We want to find the pressure at which V2MoS6 (P4_2/mnm) has a density of 4.72 g/cm³, give or take 0.02 g/cm³. To find it, we run PET-OMAD-S calculations in UPET 0.3.1. The available settings are limited to 0, 5, 10 and 15 GPa.

The first run, at 0 GPa, gives 4.26 g/cm³.

Our current value is too low, and pressure raises the density. The search therefore moves to 10 GPa, which gives 4.59 g/cm³.

A straight line through the last two runs reaches the target at about 13.9 GPa. The nearest setting available is 15 GPa, which gives 4.72 g/cm³.

This is close enough to the target, and no further runs are needed.